At what biaxial strain in the (0001) plane does AlInAsP (P3m1) reach a minimum direct gap of 1.981 eV, within 0.005 eV? To find out, I run calculations with G0W0@PBE in ABINIT. The structures used here come from earlier relaxations with PBEsol. Runs are possible only at the following settings: -1, -0.5, 0, +0.5 and +1 %.

I start at 0 %, which gives 1.944 eV.

The value is too low, but one point does not show the direction. I try -1 % next, which gives 1.980 eV. This meets the target of 1.981 eV within the tolerance, which ends the search.